At which biaxial strain in the (001) plane does the minimum direct gap of GePb5O8 (P-1) reach 2.36 eV, within 0.01 eV? We answer this with calculations using vdW-DF-cx in SIESTA. The geometry of each crystal comes from an earlier relaxation with r2SCAN+rVV10, a separate method. Runs are available at -2, -1, 0, +1 and +2 % and at no other settings.

Starting at 0 %, the calculation returns 2.30 eV.
That is too low. With one run we cannot yet tell which way to go, so we try -1 % next and get 2.36 eV.
This lies within the tolerance, so we are done.